For MgO (rock salt), the share of Mg replaced by Zn is sought at which the band gap equals 0.757 eV to within 0.100 eV. The runs are done with PBE in VASP 6.6.1. The available settings are limited to 0, 25, 50, 75 and 100 %.

A first calculation at 50 % yields 1.433 eV.

This is too high, and one run does not show which way to go. A second run at 0 % gives 4.490 eV.

That step led away from the target, so the search turns to 75 % and obtains 0.995 eV.

The direction was correct, the step too short. A run at 100 % gives 0.696 eV.

This lies within the tolerance of the target, so the search ends.

Exactly 0.757 eV would follow at about 94.9 %, by interpolation between the runs.